At which share of W replaced by Hf does the lattice parameter c of W3MoN4 (Pmn2_1) reach 5.0291 Å, within 0.0100 Å? We answer this with calculations using LDA in the unnamed code. We can only run the calculations at the following settings: 0, 33.3, 50, 83.3 and 100 %. Values in between are not available.

We start at 83.3 % and get 5.0989 Å.

Too high. To see which way the value moves, we need a second run, this time at 33.3 %. It gives 4.9853 Å.

Following a straight line through the last two runs, the target should be at about 53 %. So we try 50 %, the nearest available setting, and get 5.0287 Å.

That is close enough to the target of 5.0291 Å, so the search stops here after three runs.